Screening of crystals of space group Amm2 that contain arsenic for a target longitudinal speed of sound

Among 10 crystals of space group Amm2 that contain arsenic, a crystal with a longitudinal speed of sound of 3.54 km/s (tolerance 0.05 km/s) was sought. Each candidate was calculated in turn with PET-OMAD-S in UPET. Values of volume per atom for all candidates, taken from previous calculations, were as follows.

```
candidate     volume per atom (Å³)
Al2In2SbAs2P                26.203
In3BSb2As2                  26.808
GaIn3Sb3As                  31.540
Y2GaSn2As                   22.981
AlIn2BSb2As2                25.414
Al2In2Sb3As                 30.041
GaIn3AsN3                   17.138
Al4AsP3                     21.038
ZnSnAs2                     25.057
Al2In2BiAs3                 27.508
```

Earlier results for crystals of space group Amm2 that contain arsenic showed that those with a larger volume per atom mostly had a lower longitudinal speed of sound. This trend was used to choose the next candidate.

The search started with Al2In2BiAs3, which gave 3.90 km/s. Too high. The next candidate, Al2In2Sb3As, had a larger volume per atom (30.041 Å³) and gave 4.05 km/s. The result for Al2In2Sb3As moved away from the target, contrary to the rule of thumb, so the volume per atom was not all that counted. The search continued. Since the value exceeded the target, GaIn3Sb3As was chosen for its larger volume per atom of 31.540 Å³. The result was 3.57 km/s. The result met the target of 3.54 km/s within the tolerance, so this was the crystal being sought.